Target ionisation energy: 5.565 eV, within 0.030 eV. Candidates: 12 films that contain arsenic. Calculated one by one, HSE06, VASP. Note on geometry. Relaxed earlier with r2SCAN, a different method. The table lists the band gap for each candidate. These values come from earlier calculations.

| candidate | crystal structure | film | band gap (eV) |
|---|---|---|---|
| Al2SbAs(11-20) | P3m1 | 8.4 Å | 2.0 |
| Al2InSbAs2(100) | Imm2 | 8.4 Å | 1.5 |
| Al5SbAs3P(11-20) | R3m | 6.1 Å | 0.8 |
| In3SbAsP(010) | Imm2 | 4.4 Å | 1.7 |
| Sr2Au2AsP(11-20) | P-6m2 | 11.0 Å | 0.5 |
| In2AgAsSe2(100) | I-4m2 | 10.7 Å | 0.2 |
| In2SbAs(110) | I-42d | 13.4 Å | 1.1 |
| B3AsP2(11-20) | P3m1 | 6.5 Å | 1.4 |
| Al3Sb2As(010) | Imm2 | 19.1 Å | 1.3 |
| GaIn4As5(11-20) | R3m | 6.4 Å | 1.0 |
| Ga4BSb2As3(11-20) | R3m | 6.0 Å | 0.5 |
| Al2Ga3Sb4As(100) | Imm2 | 8.6 Å | 1.2 |

We pick using a trend seen before in films that contain arsenic. Those with a larger band gap mostly have a higher ionisation energy. The trend is not assumed beyond films that contain arsenic.

First calculation, Ga4BSb2As3(11-20): 5.238 eV.

Under target, so larger band gap next. Candidate Al5SbAs3P(11-20), band gap 0.8 eV. Result: 5.574 eV.

So this crystal meets the target of 5.565 eV. Search finished after two runs.